**Screening of crystals of space group P-6m2 for a target maximum zone-centre phonon frequency without LO shift**

Among 9 crystals of space group P-6m2, the aim was to find one with a maximum zone-centre phonon frequency without LO shift of 528 cm⁻¹ within 10 cm⁻¹. The maximum zone-centre phonon frequency without LO shift was calculated for one candidate at a time with PET-MAD-S 1.6 in UPET.

Previously calculated values of the volume per atom for the candidates are summarised below.

```
candidate  volume per atom (Å³)
SiGe                     21.386
Ta2Nb3N5                 10.851
Sc2AgSiN4                12.446
Sc2AgGeN4                12.912
Nb4AlSiN2                13.696
ScV2N2Cl                 12.233
HfNb2WN4                 10.716
Sc2AgSnN4                13.818
Zn3BiAs2P                26.414
```

Earlier results for crystals of space group P-6m2 had shown a tendency for those with a larger volume per atom to have a lower maximum zone-centre phonon frequency without LO shift, and the search made use of this.

The first candidate was HfNb2WN4, for which the maximum zone-centre phonon frequency without LO shift came out as 667 cm⁻¹. The result was too high, so a crystal with a larger volume per atom was chosen next: Nb4AlSiN2, with a volume per atom of 13.696 Å³. It gave 526 cm⁻¹. This crystal met the requirement, and the search ended after two runs.